At which share of C replaced by Ge does the lattice parameter a of SiC (zinc blende) reach 4.68 Å, within 0.06 Å? r2SCAN calculations in the unnamed code answer this. The answer is limited to the computed settings, which are 0, 25, 75 and 100 %.

First run: 0 %, giving 4.36 Å.

Because the first run, at the end of the range, gave too low a value, all remaining candidates lie on one side. The next is 25 %, with a result of 4.66 Å.

The result lies within the tolerance, and the search stops here.